This section describes a search for the biaxial strain in the (001) plane that brings the mean nearest-neighbour distance of Cu2Hg3Pt3 (P4mm) to 2.721 Å, within 0.001 Å. All runs use PBEsol in VASP. Calculations are available only at the following settings: -1, -0.5, 0, +0.5 and +1 %.

The first run, at +0.5 %, gives 2.718 Å.

The value falls short of the target, but one run alone does not indicate the direction of change. A second calculation at -0.5 % gives 2.723 Å.

A straight line through the last two runs reaches the target at about -0.10 %. The nearest available setting is 0 %, which gives 2.720 Å.

This is sufficiently close to 2.721 Å, and the search concludes at this point.